At what biaxial strain in its plane does the band gap of Sn2Pb2I7Br (single layer) come to 2.10 eV, within a tolerance of 0.01 eV? Calculations with PBEsol in CP2K 2026.2 are used to find out. For this question the available runs cover 0, +1, +2 and +4 % only.

The search begins at +2 %, where the result is 2.00 eV. That falls short of the target, but one run alone does not reveal the direction to take. A second run at +4 % yields 1.90 eV. By a linear estimate from the last two runs, the target should lie near 0.0 %. Using the closest available setting, 0 %, gives 2.11 eV. The result lies within the allowed deviation from the target, so the search ends after three runs.